Target volume per atom for B2PN (R3m), varying the strain along [0001] under uniaxial stress

The question is at which strain along [0001] under uniaxial stress the volume per atom of B2PN (R3m) comes to 9.02 Å³, within 0.01 Å³. It is settled by GFN1-xTB calculations run in tblite 0.8.0. Calculations are available at 0, +0.8, +1.6 and +2.4 % and at no other settings.

Run one is at 0 % and gives 8.97 Å³. Next run: +1.6 %, chosen because the value is too low and stretching a crystal usually gives it more volume. It gives 9.06 Å³. The last two runs give a linear estimate of about +0.89 %. Nearest available: +0.8 %, with 9.02 Å³. The search ends with this run, as the result lies within the tolerance.